This search looks for a crystal with a change in volume per atom of 0.579 %, within 0.100 %, among 10 silver-doped crystals that contain selenium. The change in volume per atom is calculated with PBEsol in the unnamed code, one candidate at a time. Each candidate has a distance to the site's neighbours from earlier calculations. These values are collected in the following table.

| candidate | crystal structure | defect | mean distance to neighbours (Å) |
|---|---|---|---|
| ZnSe | wurtzite | Ag-doped, cell of 36 atoms | 2.550 |
| Sn2Pb4Te5Se | P3m1 | Ag-doped, cell of 36 atoms | 3.034 |
| MgCu3Se2S2 | P3m1 | Ag-doped, cell of 32 atoms | 2.445 |
| Zn4CdTe4Se | Imm2 | Ag-doped, cell of 50 atoms | 2.659 |
| In2Cu2SeS3 | C2 | Ag-doped, cell of 32 atoms | 2.506 |
| KLiSe | P4/nmm | Ag-doped, cell of 48 atoms | 2.706 |
| Zn2HgTe2Se | Cm | Ag-doped, +4.5% biaxial strain in the (10-10) plane, cell of 24 atoms | 2.667 |
| Cd3Hg3Te4Se2 | Cm | Ag-doped, cell of 24 atoms | 2.704 |
| Pb2SeS | P4/mmm | Ag-doped, cell of 32 atoms | 2.910 |
| MnGa2Se4 | I-4 | Ag-doped, cell of 35 atoms | 2.583 |

Earlier results for silver-doped crystals that contain selenium show that those with a larger distance to the site's neighbours mostly have a smaller change in volume per atom. This guides the choice of candidates.

1. The first calculation is for Ag-doped In2Cu2SeS3. The change in volume per atom is 1.684 %.
2. The target is lower than this result. The next choice is Ag-doped Zn2HgTe2Se, whose distance to the site's neighbours is larger, at 2.667 Å. It gives -1.566 %.
3. Fitting a straight line to the last two results gives a distance to the site's neighbours of about 2.561 Å. Of the candidates left, Ag-doped ZnSe is closest, with 2.550 Å. It yields 0.621 %.

Its result matches the target of 0.579 % within the tolerance. This crystal is the one sought.